This section seeks, among 11 films that contain sulfur, one whose electron affinity is 2.588 eV within 0.090 eV. Each candidate is calculated in turn with PBE in GPAW. The crystal structures had been relaxed beforehand with r2SCAN. The table below lists the band gap of each candidate, taken from earlier calculations.

```
candidate       crystal structure    film  band gap (eV)
PbS(11-20)                 P6_3mc   6.2 Å           1.16
MgS(001)                rock salt  10.4 Å           2.96
Pb2SeS(11-20)                R-3m   8.6 Å           1.21
CuInS2(110)                 I-42d   9.7 Å           0.67
GeSnSeS(11-20)                R3m   6.0 Å           0.92
MgCdSeS(11-20)               P3m1   6.3 Å           2.43
NaYS2(11-20)                 R-3m   9.8 Å           1.87
MgPbS2(010)                  Pmmn   8.5 Å           1.41
CdHgS2(100)                Pca2_1   3.6 Å           1.43
BaS(11-20)              NiAs type   8.7 Å           2.12
K2S(111)             antifluorite   8.5 Å           1.88
```

For films that contain sulfur, earlier results indicate that a larger band gap usually comes with a smaller electron affinity. The search uses this as a guide.

The first candidate is CdHgS2(100), with an electron affinity of 4.117 eV. To bring the value down, the next candidate is MgCdSeS(11-20), whose band gap is larger at 2.43 eV. The result is 3.756 eV. Since the value is too high, a crystal with a larger band gap is chosen next. This is MgS(001), with 2.96 eV, and it gives 2.602 eV. Since the result is close enough to the target of 2.588 eV, this is the crystal sought, found after three runs.